**Setting the band gap of GeO2 (rutile) by adjusting the pressure**

I search for the pressure at which the band gap of GeO2 (rutile) comes to 1.00 eV, accepting a deviation of 0.03 eV. Each run is a vdW-DF-cx calculation in SIESTA. I can only carry out calculations at 0, 3, 6, 9 and 12 GPa and at no other setting.

I start at 0 GPa, which gives 0.82 eV. Starting from the extreme setting gave a value that is too low, so I move inward to 3 GPa. The result is 0.98 eV. That is close enough to the target of 1.00 eV, and I stop.